### Films with (11-20) faces: locating a crystal with a prescribed ionisation energy

Among 11 films with (11-20) faces, the aim was to find one with an ionisation energy of 6.8 eV within 0.1 eV. The ionisation energy was calculated for one candidate at a time with PBEsol+D3(BJ) in GPAW 26.7.0. The geometries used here were taken from earlier relaxations with PBEsol. Previously calculated values of the band gap for the candidates are summarised below.

| candidate | crystal structure | film | band gap (eV) |
|---|---|---|---|
| Si3SnC4(11-20) | P3m1 | 8.0 Å | 0.290 |
| Ga2AsP(11-20) | P3m1 | 3.9 Å | 1.878 |
| Li2IBr(11-20) | – | 8 Å, I at the surface | 4.551 |
| AlGaSbP(11-20) | P3m1 | 16.4 Å | 0.402 |
| Li2BrCl(11-20) | – | 8 Å, Cl at the surface | 5.303 |
| ZnCdSeS(11-20) | R3m | 8.1 Å | 1.748 |
| Mg4AlSb(11-20) | R-3m | 4.7 Å | 0.401 |
| LiBr(11-20) | – | 8 Å, Br at the surface | 5.044 |
| ZnS(11-20) | wurtzite | 7.6 Å | 2.715 |
| ZnSiN2(11-20) | P3m1 | 9.1 Å | 1.078 |
| Li2BrF(11-20) | – | 8 Å, F at the surface | 4.875 |

For films with (11-20) faces, previous results indicated that a larger band gap was mostly accompanied by a higher ionisation energy. This trend was used to choose the next candidate. Starting with Ga2AsP(11-20), we obtained 5.6 eV. Since the value fell short of the target, the next candidate had a larger band gap. This was Li2IBr(11-20) (4.551 eV), which gave 6.8 eV. This value agreed with the target of 6.8 eV within the tolerance, and the crystal was taken as the one sought.